## Selection of a crystal by minimum direct gap from crystals of space group I-4m2

This search looked for a crystal among 8 crystals of space group I-4m2 whose minimum direct gap came to 0.32 eV within 0.08 eV, calculating each candidate in turn with PBEsol in GPAW 26.7.0. Values of the formation energy, taken from earlier calculations, were available for all candidates and are listed below.

| candidate | formation energy (eV/atom) |
|---|---|
| Sc2GeSe4 | −1.2279 |
| AlSnBrN2 | −0.2217 |
| Sc2GeTe4 | −0.8184 |
| Zn2BeSe3 | −0.6917 |
| LaV2InO8 | −2.4569 |
| Sc2GeS4 | −1.4323 |
| Al2InP3 | −0.4474 |
| TiGeO4 | −2.3874 |

In earlier results for crystals of space group I-4m2, those with a higher formation energy had mostly shown a smaller minimum direct gap. The candidates were selected on this basis.

The first candidate was TiGeO4, with a minimum direct gap of 2.64 eV. The result exceeded the target, and Al2InP3, whose formation energy was −0.4474 eV/atom, was chosen for its higher formation energy. It gave 1.69 eV. Since the value was above the target, the search moved to a higher formation energy with AlSnBrN2, at −0.2217 eV/atom, which gave 0.35 eV. This crystal met the tolerance, and the search stopped after three runs.